## Locating a prescribed minimum direct gap within a set of crystals of space group P3m1 that contain sulfur

The search covers 13 crystals of space group P3m1 that contain sulfur. The target is a minimum direct gap of 0.6 eV with a tolerance of 0.1 eV, and each candidate is calculated singly with LDA in GPAW 26.7.0. The crystal structures were relaxed beforehand with PBEsol. The candidates and their known mean atomic masses are listed below.

```
candidate    mean atomic mass (u)
MgCd2S3                     57.55
Zn3BeS4                     41.67
ZnHgSeS                     94.25
Cd5HgSeS5                   83.49
Cd6SeS5                     76.14
Zn6SeS5                     52.63
MgCdS2                      50.21
Mg2Zn2SeS3                  44.32
ZnCd5SeS5                   72.23
Zn2Be2SeS3                  40.49
Pb3TeSeS                   143.37
Be3CdSeS3                   39.32
Mg6Cd2Se3S5                 47.99
```

For crystals of space group P3m1 that contain sulfur, the minimum direct gap has mostly decreased as the mean atomic mass increased in earlier results. The choice of the next candidate follows this pattern.

The search starts with Zn3BeS4, which gives 2.5 eV.

This result is too high. A crystal with a higher mean atomic mass is taken next. This is ZnHgSeS, with a mean atomic mass of 94.25 u, and it gives 0.1 eV.

Fitting a straight line through the last two results points to a mean atomic mass of about 83.30 u. Cd5HgSeS5 is the closest candidate left, at 83.49 u, and gives 0.3 eV.

A linear estimate from the last two results places the target near a mean atomic mass of 67.35 u. The closest remaining candidate is ZnCd5SeS5, at 72.23 u. Its result is 0.6 eV.

This is the crystal that was looked for. No further candidate needs to be examined.